# Searching crystals that contain rhenium for a target formation energy

This memo tracks a search through 11 crystals that contain rhenium for a formation energy of -0.3338 eV/atom, within 0.0400 eV/atom. Each candidate is run separately with PBEsol in GPAW.

Here is the known mean atomic mass for every candidate.

| candidate | mean atomic mass (u) |
|---|---|
| ReWP2 (Pmm2) | 108.0 |
| Pt2Re2SnSb (R3m) | 167.2 |
| YRe2SiC (Cmcm) | 100.3 |
| NaReO4 (I4_1/amd) | 45.5 |
| Na4ReSN2 (P4/mmm) | 42.3 |
| VAlRe2 (F-43m) | 112.6 |
| LuRe6Sn6 (P6/mmm) | 154.2 |
| Re3WB8 (Imm2) | 69.1 |
| NbRe3 (Cmmm) | 162.9 |
| YRe2SiB (Cmcm) | 100.0 |
| Ta2ReMoP4 (P3m1) | 96.0 |

Earlier results for crystals that contain rhenium show that a higher mean atomic mass mostly goes with a higher formation energy. We use that to guide the choice.

The first candidate is LuRe6Sn6, and its formation energy comes out at 0.2136 eV/atom. The result is above target, so a lower mean atomic mass is called for. VAlRe2 has 112.6 u and comes out at -0.1040 eV/atom. A straight line through the last two results puts the target at a mean atomic mass of about 82.5 u. Of the crystals left, Re3WB8 comes nearest, at 69.1 u, and it gives -0.4380 eV/atom. A linear estimate from the last two points lands at about 82.7 u for mean atomic mass. The closest remaining candidate is Ta2ReMoP4 (96.0 u), which gives -0.7345 eV/atom. Against the rule of thumb, Ta2ReMoP4 ends up further from the target. Mean atomic mass is only part of the picture, so the search goes on. We fell short, so the next pick has a higher mean atomic mass. That is ReWP2, with 108.0 u, giving -0.3332 eV/atom. This is the crystal we were looking for, so the search stops after five runs.